The aim was to find the share of Nb replaced by W at which TaNbC2 (P-6m2) has a lattice parameter a of 3.0286 Å, to within 0.0040 Å, using PET-OMat-S calculations in UPET 0.3.1. Calculations are available only at 0, 33.3, 66.7 and 100 %, so the answer is limited to these settings.

We started at 66.7 %, which gives 3.0021 Å. Since the value is too low and one run cannot tell which way to go, we checked 0 % as well and found 3.0564 Å. The last two runs, joined by a straight line, suggest roughly 34 %, and the nearest setting we could use, 33.3 %, yields 3.0305 Å. This is within the tolerance, which ends the search after three runs.